Which of 15 crystals that contain cobalt comes to a formation energy of -0.096 eV/atom, within 0.020 eV/atom? Calculations with r2SCAN in the unnamed code, made one candidate at a time, answer this. The search draws on the known mean atomic mass of each candidate, given in this table.

```
candidate,structure,mean atomic mass (u)
ZrTiCo2P2,P-4m2,53
Al2Tl2CoAu,R-3m,120
MnCoAuGe,F-43m,96
TiCo4Mo5Si6,Amm2,58
Co2NiRuSi8,Cmmm,42
Co2Sn3Pb,Fmm2,114
TaNbCo6,P-6m2,78
Co3Mo3Si2Ge2,Pm,67
Al3CoNiCu,Amm2,44
CoCu2Ag3Sn6,P-3m1,102
CoPtBr6,R-3,92
Fe2Co3Au3,P4mm,110
Co3Pt2Si10,R-3m,57
CoNiSi2Ge2,R3m,53
V3Co,Pm-3n,53
```

Earlier results show a tendency among crystals that contain cobalt: a higher mean atomic mass mostly goes with a higher formation energy. This served as a guide for the choice. I began with CoCu2Ag3Sn6, which gave 0.101 eV/atom. As the result was above the target, the next candidate needed a lower mean atomic mass. TaNbCo6, with 78 u, gave -0.041 eV/atom. From the last two results, a linear estimate pointed to a mean atomic mass of about 69 u. Among the remaining candidates, Co3Mo3Si2Ge2 was closest, with 67 u, and its result was -0.092 eV/atom. This crystal is the one that was sought, and the search ended after three runs.